Which of 11 crystals of space group Imm2 that contain arsenic has a lattice parameter a of 4.0624 Å, to within 0.0200 Å? We calculate the lattice parameter a with CHGNet 0.3.0 in the chgnet package, one candidate at a time. For each candidate the mean atomic mass is known in advance, as shown in the following table.

| candidate | mean atomic mass (u) |
|---|---|
| AlGa2As3 | 65.20 |
| In3AsP2 | 80.22 |
| Al2BAsP2 | 33.61 |
| Al3As2P | 43.63 |
| Al4GaAs2P3 | 42.04 |
| Ga3In2As3P2 | 72.55 |
| Al3AsP2 | 36.30 |
| GaIn4As5 | 90.36 |
| Al2GaSb2As | 73.69 |
| Nb2AsP | 72.93 |
| Ga5SbAs4 | 77.01 |

Earlier results for crystals of space group Imm2 that contain arsenic show that those with a higher mean atomic mass mostly have a larger lattice parameter a. This guides the choice of the next candidate. For the first candidate, Al4GaAs2P3, the calculation gives 3.9224 Å. That is too low, so next we take a crystal with a higher mean atomic mass: Al3As2P, whose mean atomic mass is 43.63 u. It gives 3.9719 Å. To bring the value up, we pick AlGa2As3, whose mean atomic mass of 65.20 u is higher. This yields 4.0611 Å. Since the result lies within the tolerance, this is the crystal sought and no further candidates need checking.